Here the question is which crystal among 9 crystals of space group Pbca reaches a volume per atom of 10.784 Å³, within 0.800 Å³. We calculate the volume per atom candidate by candidate with PBE in the unnamed plane-wave code. To guide the choice, the table below lists the mean atomic mass of each candidate, which is already known.

```
candidate  mean atomic mass (u)
HfO2                      70.16
TiO2                      26.62
WO3                       57.96
CdP                       71.69
TaO2                      70.98
CdSb                     117.09
WSe3                     105.19
CdAs                      93.67
PdSe2                     88.12
```

For crystals of space group Pbca, earlier results suggest that a higher mean atomic mass mostly goes with a larger volume per atom. This trend helps us decide which candidate to try next.

As a first candidate we take CdSb, which gives 30.280 Å³. Since we are above the target, the next candidate should have a lower mean atomic mass. We choose WO3, whose mean atomic mass is 57.96 u, and get 14.284 Å³. The result lies above the target. Following the rule of thumb, we pick a crystal whose mean atomic mass is lower, namely TiO2 (26.62 u), and obtain 10.977 Å³. This is the crystal we wanted, found after three runs.